## The biaxial strain in the (001) plane that gives MgSiO3 (C2/m) a chosen density

The target is a density of 3.463 g/cm³ for MgSiO3 (C2/m), within 0.006 g/cm³. The setting to vary is biaxial strain in the (001) plane. Each run uses rigid-ion Morse in LAMMPS 22 Jul 2025. The settings at which a calculation may be performed are restricted to -1, 0, +1 and +2 %.

The search begins at 0 %. There the value is 3.510 g/cm³. So far the result was too high. It is known that stretching a crystal usually lowers its density. That pointed to +1 % as the next setting. The run gave 3.474 g/cm³.

The direction was right. The step was too short. So +2 % is next, and it gives 3.443 g/cm³. Result: no setting fits. The neighbours +1 % and +2 % straddle the target of 3.463 g/cm³. Both miss it by more than the tolerance. The closer value is 3.474 g/cm³, for +1 %. A straight line between the two results reaches the target at about +1.4 %.